**Finding the biaxial strain in the (0001) plane that gives LaGaO3 (R-3c) a chosen minimum direct gap**

At which biaxial strain in the (0001) plane does the minimum direct gap of LaGaO3 (R-3c) come to 3.575 eV? The tolerance is 0.040 eV. To answer this, I ran PBEsol calculations in VASP. We were limited to runs at 0, +1.2, +2.4 and +3.6 %.

At +2.4 %, the first run gives 3.274 eV. So far the value is too low. A single run cannot show the direction. The next run is at +1.2 %. It gives 3.549 eV. The target of 3.575 eV is met within the tolerance. The search took two runs.